Using PBEsol in VASP 6.6.1, we look for the pressure at which SnAs (rock salt) reaches a Fermi velocity of 15.26 ×10⁵ m/s, allowing a deviation of 0.03 ×10⁵ m/s. The calculations can only be run at the following settings: 0, 1, 2, 3 and 4 GPa.

Our first run is at 0 GPa. It gives 15.12 ×10⁵ m/s. Since the first run, made at the end of the range, gave a value that was too low, every setting that could raise it lies on the same side. We take 1 GPa next and find 15.27 ×10⁵ m/s. This agrees with the target within the tolerance, which concludes the search.